Finding the share of Se replaced by S that gives NbMoSe4 (single layer) a specified lattice parameter b

This problem asks for the share of Se replaced by S that brings the lattice parameter b of NbMoSe4 (single layer) to 5.92 Å, within 0.01 Å. Each run is a SevenNet-l3i5 calculation in SevenNet 0.13.0. Runs are possible at 0, 25, 50, 75 and 100 %, and at no intermediate or other setting.

The initial calculation at 50 % yields 5.81 Å.

This value is too low. Since a single run does not show in which direction to move, a second run is made at 25 %. It gives 5.88 Å.

A straight line through the last two runs reaches the target at about 11 %. The nearest available setting is 0 %, which gives 5.93 Å.

This lies within the tolerance of the target value, and no further runs are needed.